### Search for the share of Ru replaced by Ag that gives Ru (hcp) a target lattice parameter c

The question is at which share of Ru replaced by Ag the lattice parameter c of Ru (hcp) reaches 4.2440 Å, within 0.0020 Å. Calculations with PET-OMAD-S in UPET 0.3.1 answer it. Calculations can be performed at 0, 2.78, 4.17 and 6.25 % and at no other setting.

Run 1: 6.25 %. Result: 4.2767 Å.

The first run used a setting at one end of the range. Its result was too high. Only settings on one side now remain. The next run uses 4.17 %. It gives 4.2647 Å.

A straight line through the last two runs reaches the target at about 0.6 %. The nearest available setting is 0 %. It gives 4.2442 Å.

The tolerance is met. The search concludes with three runs in total.